Which of the 12 films that contain germanium has a minimum direct gap of 0.814 eV, within 0.100 eV, is found by calculating candidates in turn with PBE in the unnamed plane-wave code. For each candidate, the mean nearest-neighbour distance is already available from previous calculations:

```
candidate          crystal structure    film  mean nearest-neighbour distance (Å)
Si2GeC(100)                   Pmn2_1   8.4 Å                                 2.00
AuGe2SbTe5(11-20)               P3m1   4.3 Å                                 2.72
SiGeN2O(100)                    P2_1   9.7 Å                                 1.69
TiGe(0001)                  P6_3/mmc   7.6 Å                                 2.52
GeSnO4(001)                   P2_1/c   5.1 Å                                 1.86
Mg4SiGe(101)                  P4/mmm   7.2 Å                                 2.72
Si2Ge5C3(11-20)                  R3m   6.9 Å                                 2.02
Ge2Sb2Te5(010)                    Cm   6.1 Å                                 2.77
GeSnTeSe(11-20)                  R3m  19.1 Å                                 2.76
SiGe2Pb(100)                  Pmn2_1   8.4 Å                                 2.51
Li2GeO3(100)                  Cmc2_1   9.7 Å                                 1.81
MgGeN2(11-20)                   P3m1   4.9 Å                                 1.86
```

The choice is guided by earlier results for films that contain germanium: in these, a larger mean nearest-neighbour distance mostly comes with a smaller minimum direct gap. Li2GeO3(100) is calculated first and gives 3.670 eV. The last result is too high, so the next candidate has a larger mean nearest-neighbour distance: Ge2Sb2Te5(010), with 2.77 Å. It gives 0.772 eV. The tolerance is met, and the search ends with this crystal.